### Finding the pressure that gives Rb2KNb3O9 (P3m1) a target onset of strong absorption

The study seeks the pressure at which Rb2KNb3O9 (P3m1) has an onset of strong absorption of 5.527 eV, within 0.030 eV. We run r2SCAN (shifted to the revPBE0 gap) in VASP to find it. Runs are available at 0, 3, 6 and 12 GPa and at no other setting.

The first run, at 0 GPa, gives 5.745 eV.

The opening run at the edge of the range returns a value above the target. That leaves settings on one side only, and 6 GPa comes next, with a result of 5.361 eV.

A straight line through the two latest points meets the target near 3.4 GPa. At 3 GPa, the closest available setting, we obtain 5.538 eV.

With this the search reaches 5.527 eV within the tolerance and stops.